Runs with LDA in PySCF 2.15.1 were made to find the biaxial strain in the (0001) plane at which HfTe2 (CdI2 type) had a Fermi velocity of 4.7 ×10⁵ m/s, within 0.1 ×10⁵ m/s. The geometries had been relaxed with a different method, r2SCAN+D3(BJ), prior to these calculations. Runs were possible only at the following settings: -3.6, -2.4, -1.2 and 0 %.

The search began at 0 %, which gave 4.2 ×10⁵ m/s. The first run sat at one end of the range of settings and fell short of the target. With settings left on one side only, −2.4 % was chosen next. It gave 5.2 ×10⁵ m/s. Following a straight line through the last two points, the target was expected at about −1.2 %. The next run, at −1.2 %, gave 4.7 ×10⁵ m/s. The tolerance was met at this point, and the search ended.